# Searching crystals of space group P-62m for a target lattice parameter c

We search 8 crystals of space group P-62m for one with a lattice parameter c of 3.279 Å, within 0.020 Å. Each candidate is calculated in turn with HISS in the unnamed code.

We already know the mean atomic mass of all candidates. It is listed here.

| candidate | mean atomic mass (u) |
|---|---|
| Fe5Co | 56 |
| TaMoSi | 102 |
| NbMoSi | 72 |
| HfTiSi | 85 |
| HfMoSi | 101 |
| TiNbSi | 56 |
| TiTaSi | 86 |
| ZrTiSi | 56 |

Earlier results for crystals of space group P-62m show that those with a higher mean atomic mass mostly have a smaller lattice parameter c. This guides the choice of candidates.

The search begins with Fe5Co. Its calculated lattice parameter c is 3.921 Å. Since the value is too high, we move to TaMoSi, which has a higher mean atomic mass (102 u). The result is 3.288 Å. This crystal meets the target of 3.279 Å, so the search stops after two runs.